At which biaxial strain in the (111) plane does the volume per atom of RbAlO2 (Fd-3m) come to 16.25 Å³, to within 0.04 Å³? This question is addressed through PBEsol calculations carried out in GPAW. Calculations can be carried out only at the following settings: -1.6, -0.8, 0, +0.8 and +1.6 %.

The initial run was made at −1.6 % and produced 16.07 Å³. It is established that stretching a crystal usually gives it more volume. Given that the value so far is too low, the next setting to examine is −0.8 %, and its result is 16.26 Å³. This lies within the tolerance of the target, and the search is concluded after two runs. If the runs are interpolated, 16.25 Å³ exactly is expected at approximately −0.842 %.